Screening crystals of two elements for a target maximum zone-centre phonon frequency without LO shift

Which of 12 crystals of two elements has a maximum zone-centre phonon frequency without LO shift of 147 cm⁻¹, within 8 cm⁻¹? The maximum zone-centre phonon frequency without LO shift is calculated for one candidate at a time with PBEsol in CP2K 2026.2. Values of the volume per atom, known from earlier calculations, are listed for all candidates below.

| candidate | structure | volume per atom (Å³) |
|---|---|---|
| GaNi3 | Cu3Au type | 11.0 |
| InAs | zinc blende | 28.9 |
| NiSn | CsCl type | 16.6 |
| Cd3P2 | P-3m1 | 21.2 |
| Pt3Bi2 | P-3m1 | 22.5 |
| GaRu | CsCl type | 13.5 |
| GeTe | R3m | 27.4 |
| HfMo | CsCl type | 17.8 |
| ZrNi2 | cubic Laves | 13.6 |
| RuB2 | Pmmn | 8.9 |
| Hg2Pt | P4/mmm | 22.1 |
| MnAl | P4/mmm | 12.9 |

Earlier results for crystals of two elements show that those with a larger volume per atom mostly have a lower maximum zone-centre phonon frequency without LO shift. This relation guides the choice of the next candidate.

The first candidate is ZrNi2, with a maximum zone-centre phonon frequency without LO shift of 353 cm⁻¹. The value lies above the target. Moving to a larger volume per atom, the next choice is Hg2Pt (volume per atom: 22.1 Å³), with the result 169 cm⁻¹. The straight line through the two most recent results reaches the target near a volume per atom of 23.1 Å³. Pt3Bi2, with 22.5 Å³, is the closest candidate left. Its result is 159 cm⁻¹. Since the value exceeds the target, the next candidate has a larger volume per atom. This is GeTe (27.4 Å³), which yields 148 cm⁻¹. Since the value is sufficiently close to the target of 147 cm⁻¹, this is the crystal that was being looked for. The search required four runs.